# Search over share of Ti replaced by Zr for the target lattice parameter b of Ti4Al3Ga (Pmmm)

The question is which share of Ti replaced by Zr gives Ti4Al3Ga (Pmmm) a lattice parameter b of 5.6104 Å, within 0.0200 Å. It was answered by calculations with MACE-MPA-0 in MACE 0.3.16. Calculations are available only at the following settings: 0, 25, 50, 75 and 100 %.

Starting from 25 %, the first result is 5.7209 Å. That is too high, and one run alone does not show which way to move, so a second run was made at 75 %. It gives 5.9901 Å.

A straight-line estimate through the last two runs lands at about 4 %. Since 0 % is the nearest available setting, that was run next, giving 5.6163 Å. This is within the tolerance of the target, so the search stops here after three runs.